The question addressed is at which biaxial strain in the (0001) plane the in-plane stress of LaYAl2O6 (R32) comes to 3.720 GPa, within 0.700 GPa. It is answered with MACE-MPA-0 calculations in MACE 0.3.16. No settings other than -1.6, -0.8, +0.8 and +1.6 % can be used for runs.

At +1.6 %, a value of 6.826 GPa is obtained in the first run.
The value obtained so far is too high. Since more stretching needs more tensile stress, +0.8 % was run next, and 3.489 GPa was obtained.
This lies within the tolerance of the target, and the search is stopped here.